## Finding a crystal with a given ionisation energy among films with (001) faces

We searched 13 films with (001) faces for one with an ionisation energy of 6.0 eV, within 0.1 eV, computing the ionisation energy of each candidate in turn with LDA in Quantum ESPRESSO 7.5. For each candidate the mean nearest-neighbour distance is already known from earlier calculations:

\begin{tabular}{lrrr}
\hline
candidate & crystal structure & film & mean nearest-neighbour distance (Å) \\
\hline
Ti3S2O4(001) & – & 9 Å, S at the surface & 1.9115 \\
Al2O3(001) & C2/m & 5.4 Å & 1.7389 \\
PbS(001) & rock salt & 8.8 Å & 2.8251 \\
LiF(001) & rock salt & 17.6 Å & 1.9435 \\
TaNO(001) & P2\_1/c & 5.1 Å & 1.9288 \\
WPbO4(001) & I4\_1/a & 5.8 Å & 1.9209 \\
FeS2(001) & – & 8 Å, S at the surface & 2.1332 \\
MgCdO2(001) & – & 8 Å, Cd at the surface & 2.0866 \\
AgTcO4(001) & I4\_1/a & 11.1 Å & 1.8366 \\
Fe3Se2S4(001) & – & 8 Å, Se at the surface & 2.1500 \\
MgZnO2(001) & – & 8 Å, Zn at the surface & 2.0812 \\
SiO2(001) & P4\_12\_12 & 6.8 Å & 1.5736 \\
AlGaInN3(001) & P2\_1 & 9.8 Å & 1.8867 \\
\hline
\end{tabular}

For films with (001) faces, earlier results show a lower ionisation energy mostly where the mean nearest-neighbour distance is larger, so this trend guides the search.

We started with LiF(001), which gives 8.0 eV. The result exceeds the target, so the next choice was Fe3Se2S4(001), with its larger mean nearest-neighbour distance of 2.1500 Å. It gives 5.0 eV. A straight line through the last two results puts the target at a mean nearest-neighbour distance of about 2.0812 Å. Of the remaining candidates, MgZnO2(001) (2.0812 Å) comes nearest, and it gives 5.3 eV. Taken together, the results so far and the rule guiding the search place the wanted crystal at a mean nearest-neighbour distance between 1.9435 Å and 2.0812 Å, but none of the remaining untried candidates falls in that range. The closest result was that of MgZnO2(001), at 5.3 eV, so the search ends here after three runs without a match.